## Looking through crystals of three elements for the target Debye temperature

This search covers 11 crystals of three elements. The aim is a Debye temperature of 248.0 K, within 8.0 K, calculated with PBE+D3(BJ) in CP2K 2026.2, one crystal after another.

For each candidate, the volume per atom is already known from earlier calculations. The table collects these values.

```
candidate     structure  volume per atom (Å³)
Cd2AsCl             R3m                29.484
Cd3SeS2           I-4m2                26.475
Cd2AsCl            P3m1                29.279
ZnHgSe2            P3m1                26.151
MgCuSn     half-Heusler                19.913
Ca2LiTl         Heusler                27.453
CdSnAs2            R-3m                22.840
BaAlSi            P-6m2                27.044
Ba3PbO            Pm-3m                33.831
Sn2AsP           P4/mmm                22.692
CsBiO2             R-3m                20.517
```

Within crystals of three elements, earlier results show that a larger volume per atom mostly means a lower Debye temperature. The search relies on this rule for these crystals only.

Cd2AsCl (P3m1) goes first, with a Debye temperature of 127.4 K.

We need a higher value and turn to Sn2AsP, with a smaller volume per atom of 22.692 Å³. It returns 300.1 K.

The linear estimate from the last two results points to a volume per atom near 24.679 Å³. The closest remaining candidate is ZnHgSe2, at 26.151 Å³. Result: 179.2 K.

We fit a straight line to the last two results and find a volume per atom of about 24.183 Å³. Among the rest, CdSnAs2 (22.840 Å³) is nearest. It gives 242.9 K.

That settles it. This crystal is the one sought, found after four runs.